### Searching crystals of two elements for a target transverse speed of sound

The task is to find which of 10 crystals of two elements has a transverse speed of sound of 1.2 km/s, within 0.1 km/s. The transverse speed of sound is computed with PBE in CP2K, one candidate at a time. For each candidate we already have the mean nearest-neighbour distance from previous calculations, as listed here:

| candidate | structure | mean nearest-neighbour distance (Å) |
|---|---|---|
| TaW | CsCl type | 2.80 |
| LaH2 | fluorite | 2.45 |
| AlGa | R-3m | 2.86 |
| RbI | CsCl type | 3.89 |
| CdS | wurtzite | 2.57 |
| LaP | rock salt | 3.03 |
| OsP2 | Pnnm | 2.29 |
| FeRu | P4/mmm | 2.58 |
| Al3Ir | Pmm2 | 2.67 |
| InS | rock salt | 2.85 |

Among crystals of two elements, a larger mean nearest-neighbour distance has mostly gone with a lower transverse speed of sound in earlier results, and this guides which candidate to try next.

Run 1: CdS, giving 1.9 km/s. That is above the target, so the next candidate should have a larger mean nearest-neighbour distance: AlGa, whose mean nearest-neighbour distance is 2.86 Å. It gives 1.4 km/s. The last two results, joined by a straight line, indicate a mean nearest-neighbour distance of about 2.98 Å. The next candidate is therefore LaP, whose mean nearest-neighbour distance of 3.03 Å is closest, and the calculation gives 3.0 km/s. With LaP, the value moved further from the target, which the rule of thumb did not predict. Mean nearest-neighbour distance alone is not enough, so we keep searching. To bring the value down toward the target, we try a larger mean nearest-neighbour distance. RbI, at 3.89 Å, gives 1.2 km/s. This is close enough to the target, and the search among the candidates ends here after four runs.